**Searching among crystals that contain zirconium for a given formation energy**

Candidates from a set of 10 crystals that contain zirconium are calculated in turn, with r2SCAN in VASP, until one has a formation energy within 0.100 eV/atom of -3.395 eV/atom.

Known values of mean atomic mass for the candidates are listed below.

```
candidate	mean atomic mass (u)
ZrTiMoSi6 (P2)	44.84
Zr2HfTiS6O2 (C2)	52.76
Sr3ZrTi2O9 (Cmmm)	39.59
Zr4TeSeN4 (C2/m)	62.75
ZrHfSi2O8 (C222)	37.82
Zr2MoN3 (P-3m1)	53.40
Sr3Zr2SnO9 (Cmmm)	47.20
CaZrAl2O6 (R32)	28.13
ZrSi (Cmcm)	59.65
ZrHfN (Pm)	94.57
```

The choice is guided by earlier results for crystals that contain zirconium. In these, a higher mean atomic mass mostly accompanies a higher formation energy.

1. Zr4TeSeN4 is calculated first and gives a formation energy of -1.798 eV/atom.
2. The value lies above the target. Next comes ZrHfSi2O8, which has a lower mean atomic mass, namely 37.82 u, and gives -3.167 eV/atom.
3. A straight line through the last two results puts the target at a mean atomic mass of about 33.67 u. Of the remaining candidates, CaZrAl2O6 is nearest, with 28.13 u. It gives -3.408 eV/atom.

This crystal is the one sought, and the search ends.